Calculations with PBEsol in the unnamed code were used to find at which pressure the basal-plane product of resistivity and mean free path of TiAl3 (I4/mmm) came to 13.76 ×10⁻¹⁶ Ω m², within 0.03 ×10⁻¹⁶ Ω m². Runs were possible only at 0, 3, 6 and 9 GPa.

The first calculation was done at 0 GPa and gave 14.09 ×10⁻¹⁶ Ω m². Because the first run had already used an extreme setting and its value was too high, the search could only move in one direction. The next run used 3 GPa, which gave 13.90 ×10⁻¹⁶ Ω m². The straight line through the two latest points met the target at about 5.2 GPa. At 6 GPa, the nearest available setting, the result was 13.75 ×10⁻¹⁶ Ω m². Since this lay within the tolerance, the search was complete.

Every run mentioned above appears in the table below, in the order it was made.

```
pressure (GPa)  basal-plane product of resistivity and mean free path (×10⁻¹⁶ Ω m²)
0                                                                             14.09
3                                                                             13.90
6                                                                             13.75
```